The aim is to find, among 12 crystals that contain gallium, a crystal whose maximum zone-centre phonon frequency without LO shift is 502 cm⁻¹, to within 20 cm⁻¹. Candidates are calculated one after the other using PET-MAD-S 1.6 in UPET 0.3.1. Here are the candidates together with their bulk modulus, as found in earlier calculations.

```
candidate           bulk modulus (GPa)
GaTlAsP (R3m)                    58.23
GaIn4As3N2 (R3m)                 76.88
Ca4GaSb (R-3m)                   31.81
Al2Ga4As3N3 (P3m1)              103.70
Al5Ga2As5P2 (R3m)                70.40
GaInAsN (Pm)                     88.46
GaIn4As2P3 (R3m)                 62.18
Ga5In3P8 (P3m1)                  73.14
LaGa3Au (I-4m2)                  80.95
GaIn2Sb2N (P3m1)                 57.11
Al2Ga5N7 (R-3m)                 254.21
AlGaSbP (P3m1)                   59.84
```

For crystals that contain gallium, earlier results point to a simple pattern: the bulk modulus and the maximum zone-centre phonon frequency without LO shift tend to rise together. A higher bulk modulus mostly means a higher maximum zone-centre phonon frequency without LO shift, and the choice follows from that.

A first calculation for GaIn4As3N2 yields a maximum zone-centre phonon frequency without LO shift of 579 cm⁻¹. Too high. Moving to a lower bulk modulus, the next choice is GaIn2Sb2N (57.11 GPa), which yields 509 cm⁻¹. The result falls within the tolerance, so this crystal is the answer and no more candidates need checking.